## Finding the biaxial strain in the (0001) plane at which YNi4B (P6/mmm) reaches a target volume per atom

At which biaxial strain in the (0001) plane does the volume per atom of YNi4B (P6/mmm) reach 12.13 Å³, within 0.01 Å³? This question is answered by calculations with PBEsol in VASP 6.6.1. Runs are available at -0.5, 0, +0.5 and +1 % and at no other settings.

A first calculation is made at 0 %. The result is 11.97 Å³. It is known that stretching a crystal usually gives it more volume. With the present value too low, the search therefore continues with +1 %, and the result is 12.13 Å³. With this value the target of 12.13 Å³ is met within the tolerance, and the search is finished.